## Step by step: choosing the biaxial strain in the (001) plane for a wanted density in Co2NiSn2S2 (C2/m)

For Co2NiSn2S2 (C2/m), we looked for the biaxial strain in the (001) plane at which the density was 7.13 g/cm³, give or take 0.01 g/cm³. We ran PBE in GPAW at one setting after another. We could only run calculations at -2.25, -1.5, -0.75 and 0 %, so we limited the search to these settings.

The first run, at 0 %, gave 7.03 g/cm³. We were too low at this stage. Since stretching a crystal usually lowers its density, we moved to -0.75 %, on the side that should correct this. That run gave 7.09 g/cm³. From the last two points, a straight line gave about -1.25 % for the target. The nearest available setting was -1.5 %. It gave 7.15 g/cm³. Neither -1.5 % nor -0.75 % gave a result within the tolerance, although the target of 7.13 g/cm³ fell between them, and no setting lay between these two. The best we could do was -1.5 %, at 7.15 g/cm³. Drawing a straight line between the two results, we estimated that the target would be reached at about -1.25 %.